Determination of the pressure required for a given mean nearest-neighbour distance of PbTe (CsCl type)

The target is a mean nearest-neighbour distance of 3.4158 Å for PbTe (CsCl type), with a tolerance of 0.0050 Å. The pressure is varied between runs, each calculated with r2SCAN in VASP. At settings other than 0, 1.5, 3 and 4.5 GPa, no runs could be done.

The search begins at 3 GPa, where the result is 3.3837 Å. The current result is too low, and pressure usually brings the atoms closer together. This fixes the side on which the next setting is chosen. At 1.5 GPa the calculation gives 3.4156 Å. With this value the tolerance is met, and the search is complete.